**CsPbF3 (Amm2): matching a target volume per atom by varying the share of F replaced by Cl**

We searched for the share of F replaced by Cl that gave CsPbF3 (Amm2) a volume per atom of 33.6 Å³, within 0.3 Å³. The calculations used PBE in GPAW. We could run the calculations at 0, 66.7, 83.3 and 100 % and at no other settings.

At 100 %, the first run gave 36.7 Å³. The first run sat at the edge of the available settings, and its value came out too high. That left one side to search. 66.7 % came next and gave 32.5 Å³. The target lay between the results at 66.7 % and 100 %. So we tried 83.3 %, between them. It gave 34.2 Å³. The target of 33.6 Å³ fell between the results for 66.7 % and 83.3 %. These were neighbours among the settings. Neither came within the tolerance. The search found no setting. The nearest result was 34.2 Å³, for 83.3 %. A linear estimate put the target at about 77 %.

Here is the full record of runs, from first to last.

```
share replaced (%)	volume per atom (Å³)
100	36.7
66.7	32.5
83.3	34.2
```